# Locating a required volume per atom among crystals of three elements

Among 11 crystals of three elements, one is sought whose volume per atom lies within 0.3 Å³ of 13.0 Å³. Each candidate is calculated in turn with PET-OMat-S in UPET 0.3.1. For each candidate the mean atomic mass is known in advance. The table gives these values.

```
candidate	mean atomic mass (u)
CuAg5Sn2 (Pmm2)	105
TaVFe2 (P4/mmm)	86
Ga6Si2B (P-62m)	54
Ti3Co4Rh (R-3m)	60
MnCoB2 (Amm2)	34
LaPtSi (I4_1md)	121
Hf2SnC (P6_3/mmc)	122
ZnAl3Ni4 (P4/mmm)	48
Ga2Fe9Si (I4/mmm)	56
Pd2SiGe (Pmma)	78
Ni2WSb (Heusler)	106
```

Earlier results for crystals of three elements show that those with a higher mean atomic mass mostly have a larger volume per atom. This guides the choice of candidates. The first candidate is Ni2WSb, and its volume per atom comes out at 14.5 Å³. Too high. Moving to a lower mean atomic mass, the search takes CuAg5Sn2, whose mean atomic mass is 105 u, and obtains 18.7 Å³. Against the rule of thumb, CuAg5Sn2 lies further from the target than before. The mean atomic mass evidently does not decide the matter alone, and the search goes on. Since the value lies above the target, Ti3Co4Rh is chosen for its lower mean atomic mass of 60 u. Its result is 12.8 Å³. The result matches the target of 13.0 Å³, so this crystal is the one looked for, found after three runs.